# Reaching a chosen transverse strain in ReMoSe2S2 (P-6m2) by adjusting strain along [11-20] under uniaxial stress

Calculations with PBE+D3(BJ) in GPAW are used to determine the strain along [11-20] under uniaxial stress at which the transverse strain of ReMoSe2S2 (P-6m2) comes to 0.29 %, within a tolerance of 0.03 %. The calculations, however, can only be carried out at -1.5, -0.75, +0.75 and +1.5 %, and at no other settings.

The search opens with a run at +1.5 %, and the result is -0.34 %. The result up to this point is too low. It is known that a crystal that is stretched in one direction usually shrinks across it, so the setting has to be shifted accordingly, and with -0.75 % the calculation gives 0.16 %. A straight line through the last two runs reaches the target at about -1.33 %. The nearest available setting is -1.5 %, and there the result is 0.31 %. This lies within the tolerance of the target, so the search ends here.